# Memo: isotropic strain needed to reach a target volume per atom for C (diamond)

Target: a volume per atom of 5.28 Å³ for C (diamond), within 0.03 Å³. The setting varied is isotropic strain, and the volume per atom is calculated with PBEsol using the unnamed code. Only the following settings can be checked: -3, -2.5, -2, -1.5, 0, +1, +1.5, +2, +2.5 and +3 %.

Run 1 was made at 0 % and gave 5.61 Å³.

The value so far is too high. Since a stretched lattice has more volume per atom, the next run moves to -1.5 %, which gives 5.36 Å³.

A straight line through the last two runs reaches the target at about -1.98 %. The nearest available setting is -2 %, which gives 5.28 Å³.

Since this is within tolerance, the search ends after three runs.

Below is the complete list of runs, kept in the order they were performed.

| strain (%) | volume per atom (Å³) |
|---|---|
| 0 | 5.61 |
| -1.5 | 5.36 |
| -2 | 5.28 |